For Ba3Ti2SnO9 (P4/mmm), the pressure is sought at which the lattice parameter a equals 4.07 Å within 0.01 Å. The search uses PBE as implemented in CP2K 2026.2. The available runs are restricted to 0, 4, 8 and 16 GPa.

The first run, at 16 GPa, gives 3.98 Å.

It is known that pressure usually shortens the lattice parameters. With the present value too low, the search therefore moves to 8 GPa, which returns 4.04 Å.

Fitting a straight line to the last two results puts the target at roughly 4.0 GPa. The closest setting that can be used is 4 GPa, and it gives 4.07 Å.

That lies within tolerance of the target of 4.07 Å, and the search stops after three runs.